Screening crystals of space group Amm2 for a target minimum direct gap

We have 11 crystals of space group Amm2 and want the one whose minimum direct gap is 0.82 eV, give or take 0.10 eV. Each candidate is calculated separately with PBEsol in GPAW. Previous calculations have already provided the volume per atom of all candidates, as shown here:

| candidate | volume per atom (Å³) |
|---|---|
| NaLaHf2O6 | 13.7 |
| Cs2CdSnBr5Cl | 34.8 |
| Al2Ga2SbAs3 | 24.4 |
| ZrTeO5 | 14.3 |
| Ca2TaBiO6 | 20.9 |
| TaPb2AsO6 | 14.6 |
| BaTiO3 | 12.8 |
| ZrHf2SiO8 | 10.7 |
| KHf2BiO6 | 14.1 |
| WMoO6 | 14.0 |
| Na2PdBr3Cl | 26.4 |

Among crystals of space group Amm2, a larger volume per atom has mostly gone together with a smaller minimum direct gap in earlier results, and we can use that to pick candidates.

The first candidate is ZrHf2SiO8, and its minimum direct gap comes out at 3.48 eV. The result is above the target, so I moved to a crystal with a larger volume per atom, namely Na2PdBr3Cl (26.4 Å³). That gives 0.76 eV. So this crystal is the one, found after two runs.